### Screening crystals of space group Imma for a given minimum direct gap

Which of 11 crystals of space group Imma has a minimum direct gap of 2.197 eV, within 0.080 eV? I calculate the minimum direct gap one candidate at a time with LDA in GPAW. Before these calculations, all structures were relaxed with r2SCAN. The table shows the mean atomic mass, which is known for all candidates.

| candidate | mean atomic mass (u) |
|---|---|
| TiSnO3 | 42.91 |
| ZnAlInO4 | 38.74 |
| Ca3SiSe | 45.46 |
| ZrSnS4 | 56.36 |
| SrTiO3 | 36.70 |
| BaPbO3 | 78.51 |
| CaTiO3 | 27.19 |
| SnSeS | 76.58 |
| ZnSnO2 | 54.02 |
| PbTiO3 | 60.61 |
| SiGe2 | 57.78 |

Guide for the choice: in earlier results for crystals of space group Imma, crystals with a higher mean atomic mass have mostly had a smaller minimum direct gap. I start with PbTiO3, which gives 1.509 eV. The result is below the target. Next is Ca3SiSe, whose mean atomic mass is lower at 45.46 u. It gives 0.361 eV. Against the rule of thumb, Ca3SiSe moved the value away from the target. The mean atomic mass does not decide everything. Since the value falls short, I move to a lower mean atomic mass and choose CaTiO3 (27.19 u). The result is 2.230 eV. This crystal fits the requirement. Search complete.